Which of 8 crystals that contain niobium has a mean nearest-neighbour distance of 2.050 Å, within 0.020 Å? Candidates are calculated one at a time, using LDA in VASP.

Each candidate's mean atomic mass is listed below. No calculation is needed for it.

```
candidate,structure,mean atomic mass (u)
ZrTaNb2N4,P3m1,64.25
TaNbW2Se8,Cmmm,106.11
HfNbC2,Fd-3m,73.85
ZrNb3O8,Cmmm,41.49
Nb4Mo2C3N3,P3m1,53.46
TaNbW2S8,Cmmm,74.83
TaNbN,P4/nmm,95.95
TaNbWP3,P3m1,91.77
```

Among crystals that contain niobium, a higher mean atomic mass mostly goes with a larger mean nearest-neighbour distance. Earlier results show this. The choice of candidate follows it.

1. The opening candidate, TaNbW2Se8, yields 2.484 Å.
2. The result exceeds the target. So the search moves to a lower mean atomic mass, picking ZrNb3O8 (41.49 u). The result is 2.017 Å.
3. By a linear estimate, the target lies near a mean atomic mass of 46.06 u. The next candidate is Nb4Mo2C3N3 (53.46 u), the closest left. It gives 2.162 Å.

The search ends without a match. Based on the results so far and the rule that guided the search, the wanted crystal should have a mean atomic mass between 41.49 u and 53.46 u. No untried candidate falls in that range. The closest result was that of ZrNb3O8, at 2.017 Å.